# Adjustment of pressure to reach a prescribed density for LaAgO3 (cubic perovskite)

Sought is the pressure at which LaAgO3 (cubic perovskite) has a density of 7.5 g/cm³, within 0.1 g/cm³. Calculations with PBEsol in VASP are used. Calculations can be carried out only at 0, 5, 10 and 15 GPa.

A first run is made at 5 GPa, giving 7.7 g/cm³. It is known that pressure raises the density. With the current value too high, 0 GPa was therefore chosen next, and 7.5 g/cm³ was obtained. Since the target is reached within the tolerance, the search is complete.